The question here is at which biaxial strain in the (0001) plane the mean nearest-neighbour distance of AlSb (wurtzite) reaches 2.656 Å, within 0.002 Å. Calculations with LDA in VASP are used to answer it. Calculations can be run only at the following settings: 0, +0.75, +1.5 and +2.25 %.

A first run at +0.75 % gives 2.663 Å. So far the result is too high. It is known that stretching a crystal usually moves its atoms apart, and this points to 0 % as the next setting. That run gives 2.651 Å. No available setting meets the tolerance. The target of 2.656 Å lies between the results for the neighbouring settings 0 % and +0.75 %, but neither result is close enough. The nearer one is 0 %, at 2.651 Å. A straight line between the two results reaches 2.656 Å at about +0.31 %.